Which biaxial strain in the (001) plane gives Ca2Mn2N (P4/mmm) the in-plane stress I want

At which biaxial strain in the (001) plane does the in-plane stress of Ca2Mn2N (P4/mmm) reach -0.5 GPa, within 0.1 GPa? I answered this with CHGNet 0.3.0 calculations in the chgnet package. I have -1, -0.5, +0.5 and +1 % to choose from when setting up runs, and nothing in between.

Starting at +1 %, I get 0.8 GPa.

The result so far is too high. Since more stretching needs more tensile stress, I moved to -0.5 %, which gives -0.5 GPa.

This lies within the tolerance, which ends the search after two runs.